In this example we wanted to know at which strain along [0001] under uniaxial stress the band gap of Si3Ge3N8 (P-6) reached 3.198 eV, within 0.005 eV. We answered this with AM05 calculations in SIESTA. Before these calculations, the crystal structures had been relaxed with PBEsol. We could only run calculations at -1, -0.5, 0, +0.5 and +1 %, so we limited the search to these settings.

The first run, at 0 %, gave 3.218 eV. That was too high. To learn which way the value changed, we ran a second calculation at −0.5 %, which gave 3.235 eV.

A linear estimate from the last two runs put the target near +0.59 %. We used +0.5 %, the closest setting we could take, and obtained 3.196 eV. That result fell within the tolerance of the target, and we ended the search after three runs.